I search for the share of Ge replaced by Pb that brings the lattice parameter c of GeO2 (rutile) to 2.968 Å ± 0.007 Å, calculating with vdW-DF-C09 in SIESTA. The settings I can compute are limited to 0, 6.25, 12.5 and 25 %.

I start at 12.5 % and obtain 3.000 Å. The value is above the target. To find the direction, I run a second point at 25 %, which gives 3.077 Å. A linear estimate from the two latest runs gives about 7.3 %. The closest setting I can use is 6.25 %. It gives 2.971 Å. The value is close enough to 2.968 Å, so I end the search after three runs.